This search looks for the pressure that gives AlBO3 (R-3c) a volume per atom of 7.77 Å³. The tolerance is 0.02 Å³. Each run uses PBEsol in the unnamed code. Settings are fixed in advance. They are -1, 0, 0.3, 5 and 7.5 GPa, and runs are possible at these only.

The opening run uses -1 GPa. It yields 7.98 Å³. So far the result is too high. Since pressure lowers the volume per atom, the search moves to 0 GPa. That run gives 7.94 Å³. A linear estimate from the last two runs points to about 4.25 GPa. The closest setting that can be used is 5 GPa. The result there is 7.76 Å³. The target is met. The search ends here, after three runs.